For SiGe (Pmma), we look for the biaxial strain in the (010) plane at which the density comes to 4.06 g/cm³, within 0.01 g/cm³. Each run is a calculation with AM05 in VASP. Calculations are available only at the following settings: -3, -2, -1 and 0 %.

A first run at 0 % yields 3.89 g/cm³. The value so far is too low. Since stretching a crystal usually lowers its density, the next setting should lie on the side this indicates, so we try -2 %. It gives 4.00 g/cm³. Taking the last two runs and joining them with a straight line, we expect the target at roughly -3.1 %. The closest available setting, -3 %, gives 4.06 g/cm³. This lies close enough to the target, and we stop here.